### Selecting among crystals that contain germanium by minimum direct gap

The task is to find, among 10 crystals that contain germanium, a crystal with a minimum direct gap of 2.21 eV. The tolerance is 0.10 eV. The calculations use G0W0@PBEsol in VASP 6.6.1, one candidate at a time. The geometries come from an earlier relaxation with PBEsol, a separate method.

The following table gives one known value per candidate, the mean atomic mass.

```json
[
  {"candidate": "Si3GeC4 (P3m1)", "mean atomic mass (u)": 25.62},
  {"candidate": "ZrGeO4 (P-4m2)", "mean atomic mass (u)": 37.98},
  {"candidate": "SiGe (R-3m)", "mean atomic mass (u)": 50.36},
  {"candidate": "SiGe7 (P-43m)", "mean atomic mass (u)": 67.06},
  {"candidate": "Si2Ge (C2/m)", "mean atomic mass (u)": 42.93},
  {"candidate": "TiGe (zinc blende)", "mean atomic mass (u)": 60.25},
  {"candidate": "Si3Ge4Sn (P-43m)", "mean atomic mass (u)": 61.69},
  {"candidate": "GeSnO4 (Cmmm)", "mean atomic mass (u)": 42.56},
  {"candidate": "Cs2Ge2I3Br3 (Cm)", "mean atomic mass (u)": 103.15},
  {"candidate": "Si2GeSnO8 (Cmm2)", "mean atomic mass (u)": 31.29}
]
```

Earlier results for crystals that contain germanium show a pattern. Those with a higher mean atomic mass mostly have a smaller minimum direct gap. This guides our choice among them.

We start with SiGe7. The calculation gives 0.92 eV. The value is too low. We therefore choose a crystal with a lower mean atomic mass. That crystal is SiGe, with 50.36 u. It gives 1.47 eV. Drawing a straight line through the two latest results gives a mean atomic mass of about 27.89 u. The nearest candidate left is Si3GeC4, with a mean atomic mass of 25.62 u. Its result is 4.20 eV. The last two results define a straight line. That line reaches the target at a mean atomic mass of about 43.65 u. Of the candidates left, Si2Ge is nearest (42.93 u). It yields 1.52 eV. A linear estimate from the last two results points to a mean atomic mass of about 38.47 u. The closest remaining candidate is ZrGeO4, with 37.98 u. Its result is 2.27 eV. This is within the tolerance of the target. This crystal is the one we were looking for.